Screening of films that contain selenium for ionisation energy

For 11 films that contain selenium, the question is which one reaches an ionisation energy of 4.879 eV within 0.050 eV. One candidate after another is calculated with HSE06@PBE, using GPAW 26.7.0. Before these calculations, all structures had been relaxed using PBEsol. Earlier calculations give the band gap of each candidate, as listed below.

| candidate | crystal structure | film | band gap (eV) |
|---|---|---|---|
| PbSe(001) | rock salt | 12.2 Å | 1.25 |
| Zn2HgSe3(100) | Imm2 | 8.2 Å | 2.22 |
| ZnCd2Te2Se(11-20) | P3m1 | 6.6 Å | 2.25 |
| Zn2HgTe2Se(100) | Imm2 | 8.6 Å | 1.94 |
| GeSe(11-20) | R3m | 7.8 Å | 1.12 |
| Ge3Sn3Te3SeS2(010) | Cm | 12.4 Å | 1.07 |
| Ta3P3Se2O13(100) | – | 10 Å, Se at the surface | 2.04 |
| Mg2HgTe2Se(100) | Imm2 | 9.0 Å | 2.24 |
| LaBiSe2O(100) | P4/nmm | 8.2 Å | 1.52 |
| MgZnSe2(11-20) | R3m | 6.1 Å | 3.23 |
| Hf5Se2O8(100) | – | 12 Å, Se at the surface | 1.30 |

Previous results show a trend within films that contain selenium: a larger band gap mostly goes with a higher ionisation energy. The search uses this to choose.

First in line is Ta3P3Se2O13(100). Its calculated ionisation energy is 6.128 eV.

This is too high, so a crystal with a smaller band gap comes next: Ge3Sn3Te3SeS2(010), whose band gap is 1.07 eV. It gives 4.873 eV.

The result matches the target of 4.879 eV within the tolerance, so this is the crystal that was looked for.